# Tuning of the density of Si (diamond) by pressure

At which pressure does the density of Si (diamond) come to 2.329 g/cm³, within 0.008 g/cm³? This is answered by spline MEAM calculations carried out in LAMMPS 22 Jul 2025. Calculations can be carried out only at 0, 1.5, 3, 4.5 and 6 GPa.

A first run is made at 1.5 GPa, giving 2.366 g/cm³.

It is known that pressure raises the density. With the current value too high, 0 GPa was therefore chosen next, and 2.329 g/cm³ was obtained. Since the target is reached within the tolerance, the search is complete.